# Finding the biaxial strain in the (11-20) plane that gives K3I2Cl (P-3m1) a wanted in-plane stress

At which biaxial strain in the (11-20) plane does K3I2Cl (P-3m1) have an in-plane stress of -0.667 GPa, within 0.060 GPa? To find out, we run r2SCAN calculations in the unnamed plane-wave code at several settings. Here the available settings are -2.4, -1.2, +1.2 and +2.4 %, and results exist for no others.

At -1.2 %, the first run gives a value of -0.320 GPa. As the value we have is too high, we use the fact that more stretching needs more tensile stress to decide where to go next. This points to -2.4 %, for which the calculation gives -0.675 GPa. With this result inside the tolerance, the search is finished.